## Search over strain along [11-20] under uniaxial stress for a target volume per atom in Si7SnC8 (P3m1)

To find the strain along [11-20] under uniaxial stress at which the volume per atom of Si7SnC8 (P3m1) comes to 11.20 Å³ within 0.02 Å³, we ran SevenNet-l3i5 calculations in SevenNet. The possible settings were -3, -1.5, 0, +1.5 and +3 %, and runs were restricted to these.

The first run, at +3 %, gave 11.36 Å³.

Because stretching a crystal usually gives it more volume and the last result was too high, the next setting followed directly: 0 %. Its run gave 11.20 Å³. That result met the target of 11.20 Å³, and no further runs were made.